Here the question is which of 15 crystals that contain zinc reaches a minimum direct gap of 5.1 eV, within 0.2 eV. The candidates are calculated with PBEsol in Quantum ESPRESSO, one at a time. For each candidate we already know the mean atomic mass, as the following table shows.

| candidate | structure | mean atomic mass (u) |
|---|---|---|
| MgZnCdO3 | Imm2 | 42 |
| Mg3Zn3W2N8 | Pm | 47 |
| ZnCdW2O8 | P2 | 56 |
| Zn3Cd2Te4Se | R3m | 101 |
| La2ZnO4 | I4/mmm | 58 |
| ZrZnO3 | R3c | 41 |
| Zn4Te3S | P-43m | 85 |
| K2CaZnF6 | P4/mmm | 30 |
| MgZn2O3 | P-3m1 | 34 |
| ZnBe2Cl6 | C222 | 33 |
| Ca2ZnCl2O2 | I4/mmm | 35 |
| Mn4ZnCdO8 | F222 | 38 |
| Sr2ZnN2 | I4/mmm | 54 |
| Zn3CdO4 | R-3m | 47 |
| Mg5ZnSe6 | Cmmm | 55 |

For crystals that contain zinc, a higher mean atomic mass has mostly gone together with a smaller minimum direct gap in earlier results. We use this to decide which candidate to try.

First we calculate Mn4ZnCdO8 and obtain 0.9 eV. As the value falls short of the target, a crystal with a lower mean atomic mass is chosen next. This is K2CaZnF6, at 30 u, and the result is 5.7 eV. A linear estimate from the two most recent results suggests a mean atomic mass of roughly 31 u. The closest candidate left is ZnBe2Cl6, at 33 u, which yields 4.8 eV. After three runs, it is worth taking stock. The rule behind the search, together with the values computed so far, places the wanted mean atomic mass between 30 u and 33 u. None of the candidates left to try has a value in that interval, so the search stops at this point. Of the crystals computed, ZnBe2Cl6 came closest, at 4.8 eV.